## AlP (zinc blende): maximum zone-centre vibration frequency against share of P replaced by As

The question is what share of P replaced by As brings the maximum zone-centre vibration frequency of AlP (zinc blende) to 414 cm⁻¹, give or take 3 cm⁻¹. It is settled by PBE calculations in VASP. Runs are possible only at 0, 25, 50, 75 and 100 %.

Starting at 0 %, the value comes out at 427 cm⁻¹. The first run used the setting at one end of the range, and its value was too high. Only settings on one side remain, so 25 % is next. It gives 414 cm⁻¹. This is close enough, and the search ends.